Young's modulus screening across crystals that contain gallium

Question: which of 14 crystals that contain gallium has a Young's modulus of 88.17 GPa, within 8.00 GPa? Young's modulus was calculated one candidate at a time with PBEsol in VASP 6.6.1.

Each candidate already has a calculated formation energy from earlier work. These are the values:

```
candidate             formation energy (eV/atom)
ScGaInBN4 (P2/m)                          −0.555
Al2GaInSb4 (I-42m)                        −0.099
Al3GaBiSb3 (Pmm2)                         −0.051
AlGa3S6 (R3)                              −0.700
Al2GaAsP2 (I-4m2)                         −0.461
V2GaC (R-3m)                              −0.526
Sc5GaN6 (P-6m2)                           −1.653
LuGa2BiO6 (P4/mmm)                        −1.941
Li2GaInO4 (P2/m)                          −1.907
Ga3AsP2 (I-4m2)                           −0.368
Ga3InS4 (Pm)                              −0.571
ScGaN2 (P4/mmm)                           −1.045
Ga2Pd (antifluorite)                      −0.444
Sc3GaN (Pm-3m)                            −1.261
```

Previous results for crystals that contain gallium say that a higher formation energy mostly means a lower Young's modulus, at least within this group. The search relies on that.

First candidate: ScGaN2, with a Young's modulus of 346.13 GPa. Too high. Moving to a higher formation energy, I ran Al2GaInSb4 (formation energy −0.099 eV/atom) and got 68.91 GPa. Too low, so next a crystal with a lower formation energy: Ga3AsP2 (−0.368 eV/atom), which gives 123.31 GPa. Result after three runs: no hit. Based on the values so far and the search rule, the crystal being sought should have a formation energy between −0.368 eV/atom and −0.099 eV/atom, but none of the untried candidates falls in that range. Closest was Al2GaInSb4 at 68.91 GPa.